# Screening crystals of space group P-43m for a target Young's modulus

Among 12 crystals of space group P-43m, we look for a Young's modulus of 63.7 GPa, within 4.0 GPa, and run LDA in VASP on one candidate at a time.

From earlier calculations, the volume per atom of each candidate is known:

```
candidate	volume per atom (Å³)
Ga4SbAs3	23.487
SiSn3C4	14.076
Cd3HgTe4	33.231
Ga3InAs4	23.365
Si3As4	20.832
Na2Zn3Te4	28.398
Zn3CdTe4	28.516
MgZn3O4	11.433
Sn3As4	26.393
Ge3As4	22.204
Na2Mg3Te4	32.200
Zn3HgSe4	23.176
```

The choice follows a trend in earlier results for crystals of space group P-43m: a larger volume per atom usually comes with a lower Young's modulus.

Cd3HgTe4 comes first and gives 40.5 GPa.

Too low. The next candidate, Na2Mg3Te4, has a smaller volume per atom (32.200 Å³) and yields 24.2 GPa.

With Na2Mg3Te4, the value moves away from the target despite the rule of thumb. The volume per atom is thus not the only factor, and we go on. Since the value lies below the target, we choose a smaller volume per atom and calculate Na2Zn3Te4 (28.398 Å³), which gives 21.1 GPa.

The result for Na2Zn3Te4 moves away from the target, against the rule of thumb, so the volume per atom is not all that counts. The search goes on. Since the value lies below the target, we choose a smaller volume per atom and calculate Ga4SbAs3 (23.487 Å³), which gives 103.0 GPa.

A linear estimate from the last two results suggests a volume per atom of about 25.844 Å³. Among those left, Sn3As4 is nearest, at 26.393 Å³. Its result is 62.2 GPa.

This crystal meets 63.7 GPa, and the search concludes.